This section searches 12 crystals that contain niobium for one with a density of 10.0 g/cm³ to within 0.2 g/cm³, calculating the density of each candidate in turn with PBEsol in VASP.

The following table gives the mean atomic mass, known beforehand, for every candidate.

```
candidate          mean atomic mass (u)
Nb2GaRh (Pmmm)                    89.61
TaNbCo6 (P-6m2)                   78.43
TaNb3N4 (P2_1/m)                  64.46
NbVN2 (P-6m2)                     42.97
TaNbMo2 (Cmmm)                   116.44
NbSb2PO10 (Pm)                    37.67
Hf2NbN3 (Immm)                    81.98
Nb4CNO2 (R-3m)                    53.71
KNb2BiO6 (I-42m)                  52.99
Nb4VC5 (R-3m)                     48.26
Nb2Ni5Pd5 (Pmmm)                  84.28
Ba2NbAlO6 (Fm-3m)                 49.05
```

Among crystals that contain niobium, a higher mean atomic mass mostly goes with a higher density, according to earlier results. The choice of the next candidate follows this trend.

The first candidate is TaNbMo2. Its density comes out as 11.8 g/cm³. Too high. Moving to a lower mean atomic mass, Nb2Ni5Pd5 (84.28 u) is calculated next and gives 10.6 g/cm³. From the last two results, a linear estimate places the target at a mean atomic mass of about 68.20 u. The candidate nearest to this is TaNb3N4, with a mean atomic mass of 64.46 u. It gives 10.1 g/cm³. This is within the tolerance of the target, so this crystal is the one sought.